**Matching a desired minimum direct gap among crystals of four elements**

Calculations with mBJ in VASP, one candidate at a time, are used to find which of 10 crystals of four elements has a minimum direct gap of 5.903 eV, allowing 0.100 eV. The structures themselves were not optimized in this step but had already been relaxed with r2SCAN.

The following table gives the known mean atomic mass for every candidate.

```
candidate,mean atomic mass (u)
BaTi2SnO6 (Amm2),45
LuAlSi2O7 (C2/c),34
K2CuSbCl6 (Fm-3m),48
BaSr2Zr3O9 (P4/mmm),49
LaSc5Al2O12 (Cm),30
BaSn2PbO6 (Amm2),68
BaHf2SnO6 (P4/mmm),71
NbPb2BiO6 (I4/m),81
Sc2HfGeO7 (Cm),41
Sc2SiGeO7 (Cm),28
```

Among crystals of four elements, the mean atomic mass and the minimum direct gap tend to move in opposite directions in earlier results, so a higher mean atomic mass points to a smaller minimum direct gap. This helps decide where to look.

To start with, NbPb2BiO6 is calculated and gives 2.436 eV. That is too low, so the next candidate should have a lower mean atomic mass: Sc2HfGeO7, with 41 u. It gives 5.859 eV. This is within the tolerance of the target value, so this crystal is the answer.